The task is to find which of 13 crystals that contain oxygen has a bulk modulus of 52 GPa, within 5 GPa. The bulk modulus is calculated for one candidate at a time with MACE-MPA-0 in MACE 0.3.16. For each candidate, the formation energy is available from earlier work and is summarised here.

| candidate | formation energy (eV/atom) |
|---|---|
| MgSc2Al2CdO8 (Pm) | -2.9825 |
| HfTa3O8 (Cmmm) | -2.8101 |
| RbYHf2O6 (P4/mmm) | -3.3050 |
| KTe2O6 (Fd-3m) | -1.3455 |
| CsCa4AsO3 (P-6m2) | -1.9550 |
| CaGeO3 (cubic perovskite) | -2.3287 |
| ScAlCu2O4 (C2/m) | -2.3049 |
| ScTaO4 (I4_1md) | -3.3449 |
| Ba2SnPbO6 (C2/m) | -2.0808 |
| MgSi2O4 (Imma) | -2.3730 |
| TaPbAsO6 (P312) | -2.0411 |
| LaYCO (R3m) | -1.6861 |
| MgHg3S3O (P3m1) | -0.5450 |

Earlier results for crystals that contain oxygen show that those with a higher formation energy mostly have a lower bulk modulus. This trend guides the choice of candidates here.

Starting with TaPbAsO6, the result was 91 GPa.

The value lies above the target. The next calculation was for LaYCO, which has a higher formation energy (-1.6861 eV/atom), and the result was 130 GPa.

Against expectation, LaYCO gave a result further from the target. The formation energy does not account for everything, and the search goes on. As the value is too high, the search moved to a higher formation energy, choosing MgHg3S3O (-0.5450 eV/atom). The calculation gave 55 GPa.

The result matches the target of 52 GPa, so this is the crystal that was looked for. The search took three runs.